## Search among crystals of space group Pmm2 for a given density of states near the Fermi level

Target: density of states near the Fermi level of 0.480 states/eV per atom, within 0.030 states/eV per atom, among 13 crystals of space group Pmm2. Method PBE, program GPAW, one candidate per run. The table below lists the volume per atom for each candidate, as obtained in earlier calculations.

| candidate | volume per atom (Å³) |
|---|---|
| ZrWS2 | 16.0 |
| SiGe2C | 16.4 |
| ZrCrS2 | 16.0 |
| MnIrB4 | 8.6 |
| Co2NiPd | 12.2 |
| Fe3Cu5 | 12.0 |
| Fe3Ni5 | 11.3 |
| Hf2TeN | 18.0 |
| TaSnPbC | 24.3 |
| ZrMoS2 | 16.1 |
| Ag6GeSn | 18.7 |
| ZrHfMo2Si4 | 16.6 |
| GeSnPb2 | 36.5 |

Among crystals of space group Pmm2, earlier results indicate that a larger volume per atom mostly goes with a lower density of states near the Fermi level. The choice of candidates was guided by this.

For ZrHfMo2Si4, taken first, the density of states near the Fermi level is found to be 0.593 states/eV per atom.

Since the result is too high, Ag6GeSn follows, its volume per atom being larger at 18.7 Å³. It gives 0.277 states/eV per atom.

By the linear estimate, the volume per atom should be about 17.4 Å³. Nearest among the remaining crystals: Hf2TeN, 18.0 Å³, giving 0.481 states/eV per atom.

This crystal is the one sought, and the search ends here.